# Strain along [010] under uniaxial stress required for a target volume per atom of YAl2N3 (Cmc2_1)

Target: a volume per atom of 12.27 Å³ for YAl2N3 (Cmc2_1), within 0.01 Å³, set by strain along [010] under uniaxial stress. Runs use SevenNet-0+D3(BJ) in SevenNet. Calculations are available only at -2, -1, 0, +1 and +2 %.

A first run at 0 % yields 12.35 Å³.

The current value is too high. It is known that stretching a crystal usually gives it more volume, so the search moves to -2 % and obtains 12.27 Å³. This meets the target within the tolerance, and no further runs are needed.